We look for the pressure that gives CaClF (P4/nmm) a volume per atom of 15.67 Å³, within 0.06 Å³. Each run is a PET-OMAD-S+D3(BJ) calculation in UPET. Runs were possible at a fixed set of settings only. These were 0, 2, 4 and 6 GPa.

The first run is at 0 GPa. It gives 16.09 Å³. The current value is too high. Here the physics helps, since pressure lowers the volume per atom. The next setting is therefore 2 GPa. It gives 15.64 Å³.

The value is within the tolerance. No further runs are needed. The runs suggest, by interpolation, that 15.67 Å³ itself is reached at about 1.87 GPa.